**Target lattice parameter c for ScAlN2 (P4/mmm): a search over the pressure**

At which pressure does the lattice parameter c of ScAlN2 (P4/mmm) come to 4.3185 Å, within 0.0040 Å? I answered this with calculations using PET-OMat-S in UPET 0.3.1. Only 0, 3, 6 and 9 GPa can be used as settings.

Starting at 6 GPa, I obtain 4.3095 Å. I found the value to be too low. As pressure usually shortens the lattice parameters, the next setting to try was 0 GPa, and it gave 4.3497 Å. Since the results at 0 GPa and 6 GPa bracket the target, the next run was at 3 GPa, between the two. It yields 4.3288 Å. I could not find a setting within the tolerance. The target of 4.3185 Å falls between the results for the adjacent settings 3 GPa and 6 GPa. The nearest result is that of 6 GPa, 4.3095 Å. Linear interpolation between the two gives an estimate of about 4.6 GPa for the target.